At which strain along [010] under uniaxial stress does the density of TiSi2 (Fddd) come to 4.02 g/cm³, within 0.01 g/cm³? We determine this with PET-OMat-S in UPET. The available settings are -1.5, -0.75, 0, +0.75 and +1.5 %, and no others.

Our first run uses 0 % and returns 4.07 g/cm³.

The current result is too high. It is known that stretching a crystal usually lowers its density. The search accordingly steps to +1.5 %, where the value becomes 4.02 g/cm³. With this value inside the tolerance, no further run is needed.